We sought the share of As replaced by Sb at which the volume per atom of AlAs (zinc blende) reaches 30.1 Å³, within 0.3 Å³, using MACE-MPA-0 calculations in MACE 0.3.16. The calculations are limited to 0, 25, 50, 75 and 100 %.

At 25 %, the first calculation gave 24.7 Å³. The value was too low, but one run cannot show the direction. We therefore ran a second calculation at 50 % and obtained 26.4 Å³.

The last run approached the target but did not reach it. The next run, further along at 75 %, yielded 28.1 Å³. Since the last step moved toward the target without reaching it, we went on to 100 %. This gave 29.9 Å³. This meets the tolerance. In total, the search required four runs.